### Search among crystals of three elements for a chosen longitudinal speed of sound

This entry searches 13 crystals of three elements for a longitudinal speed of sound of 4.6 km/s, within 0.2 km/s. Each candidate is calculated in turn with SevenNet-l3i5 in SevenNet. The table lists the volume per atom of each candidate, taken from earlier calculations.

| candidate | volume per atom (Å³) |
|---|---|
| AlInS3 (R32) | 20.188 |
| ZnAlAu (half-Heusler) | 18.871 |
| Fe2TeS3 (Pm) | 15.493 |
| Fe2NiRu (P2/m) | 12.015 |
| AlGa2N3 (I-4m2) | 11.361 |
| Zn3CdO4 (Amm2) | 14.117 |
| Nb4CN3 (Pm-3m) | 11.111 |
| Fe2CoNi2 (P4/m) | 11.086 |
| TiVC2 (Imma) | 9.576 |
| NbW2C3 (Cm) | 10.808 |
| NbV2B6 (R-3m) | 8.468 |
| Cd2TeS (P4/mmm) | 24.991 |
| Mn2FeSn (Ama2) | 13.984 |

The choice is guided by earlier results for crystals of three elements. In these, a larger volume per atom mostly comes with a lower longitudinal speed of sound.

The search starts with TiVC2. The result is 9.3 km/s. The result is above the target. The next candidate should have a larger volume per atom. Cd2TeS, at 24.991 Å³, gives 3.9 km/s. The result is below the target. The next candidate should have a smaller volume per atom. AlInS3, at 20.188 Å³, gives 5.6 km/s. Search closed without a match after three runs. The results so far and the search rule put the wanted volume per atom between 20.188 Å³ and 24.991 Å³. No untried candidate has a volume per atom in that interval. The closest result was that of Cd2TeS, at 3.9 km/s.